Calculations with PBE in the unnamed plane-wave code are used to find the biaxial strain in the (110) plane that brings the density of NaTl (Fd-3m) to 6.485 g/cm³, within 0.010 g/cm³. Calculations are available only at the following settings: 0, +1, +2 and +3 %.

A first run is made at +1 %. It gives 6.559 g/cm³. Because stretching a crystal usually lowers its density and the value so far is too high, +2 % is the setting to try next. It gives 6.478 g/cm³. This is within the tolerance, which ends the search after two runs. Exactly 6.485 g/cm³ would follow at about +1.91 %, by interpolation between the runs.